Using Quantum ESPRESSO 7.5 with PBEsol, candidates from 16 crystals that contain arsenic are calculated one by one until one has a static permittivity of 8.62 within 0.90. The minimum direct gap of each candidate is known from earlier calculations, as listed below.

```
candidate              minimum direct gap (eV)
Al2AsP (P-4m2)                           1.316
AlAs (zinc blende)                       1.897
Al4AsP3 (Amm2)                           1.303
AlAsO4 (I-4)                             4.373
B6As (R-3m)                              2.664
Cs2AgAsCl6 (Fm-3m)                       2.236
Al2Ga2AsP3 (Amm2)                        1.314
NbRuAs (half-Heusler)                    1.520
AgAsO2 (C2)                              2.505
Al4AsP3 (P-4m2)                          1.355
NaAsF6 (R-3)                             5.120
CsAsF6 (R-3)                             5.099
B3SbAs2 (P3m1)                           1.544
Al4As3P (P-4m2)                          1.318
Al3AsP2 (P3m1)                           2.325
TiRhAs (half-Heusler)                    1.768
```

Earlier results for crystals that contain arsenic show that those with a larger minimum direct gap mostly have a lower static permittivity. This guides the choice.

The first candidate is Al3AsP2, and its static permittivity comes out as 10.87.

Above target, so the search moves to a larger minimum direct gap: B6As at 2.664 eV gives 8.16.

That matches the target of 8.62, so this is the crystal the search was looking for. Total: two runs.